Using GPAW 26.7.0 with HSE06@PBE, we search for the biaxial strain in the (0001) plane at which the band gap of GaBS2 (P-6m2) equals 2.009 eV within 0.020 eV. Each crystal structure was first relaxed with rev-vdW-DF2, and the calculations were then performed on the relaxed structures. Calculations are possible at -2.4, -1.2, 0, +1.2 and +2.4 %, but not at any setting in between.

A first run at 0 % yields 2.092 eV. The value is too high. A second run, at -2.4 %, is needed to see which direction helps, and it gives 1.930 eV.

From a straight line through the two most recent points, the target lies near -1.2 %. At -1.2 %, the nearest available setting, the result is 2.005 eV. That is within the tolerance, so the search finishes after three runs.